I need the thickness of a film with (110) faces at which CdS (zinc blende) has a band gap of 2.35 eV, with a tolerance of 0.02 eV. To find it I ran HSE06@PBE calculations in GPAW at several settings. Before these calculations, all structures had been relaxed with PBEsol. Only the following settings can be run: 6.2, 10.3, 14.4 and 18.5 Å.

My first setting was 10.3 Å, which gives 2.48 eV.

Too high. A single run gives no direction, so I added a run at 18.5 Å and got 2.27 eV.

The runs at 10.3 Å and 18.5 Å bracket the target. The next run, at 14.4 Å, gives 2.35 eV.

That is within tolerance, so I stopped there.

I list the runs here in the sequence in which I carried them out.

```
thickness (Å),band gap (eV)
10.3,2.48
18.5,2.27
14.4,2.35
```